# BaTiO3 (cubic perovskite): matching a target density by adjusting the share of O replaced by S

We want to find the share of O replaced by S that brings the density of BaTiO3 (cubic perovskite) to 4.124 g/cm³, give or take 0.080 g/cm³, using r2SCAN in the unnamed plane-wave code. Runs can be done at 0, 33.3, 66.7, 83.3 and 100 %, but not at any setting in between or beyond.

We start at 0 % and get 6.078 g/cm³. The first run used the setting at one end of the range, and its value came out too high. That leaves only settings on one side, so the next run uses 66.7 %. It gives 4.576 g/cm³. A linear estimate from the last two runs points to about 87 %. We use 83.3 %, the nearest setting we can run, and obtain 4.376 g/cm³. The change helped, just not enough, so we push on to 100 %. The result there is 4.173 g/cm³. This lies within the tolerance, and we stop here after four runs.